Volume per atom of YGaIn2N4 (Pm) as a function of pressure

This record follows a search for the pressure that brings the volume per atom of YGaIn2N4 (Pm) to 15.249 Å³, within 0.040 Å³. All runs used optB88-vdW in SIESTA 5.4.2. Keep in mind that runs exist for 0, 1.5, 3 and 6 GPa only.

A first calculation at 0 GPa yields 15.641 Å³. At this point the result is too high. It is known that pressure lowers the volume per atom. The search therefore continues with 1.5 GPa, and the value becomes 15.443 Å³. A linear estimate from the last two runs puts the target near 3.0 GPa. We use the closest available setting, 3 GPa, and get 15.266 Å³. That is close enough to the target of 15.249 Å³, and the search ends after three runs.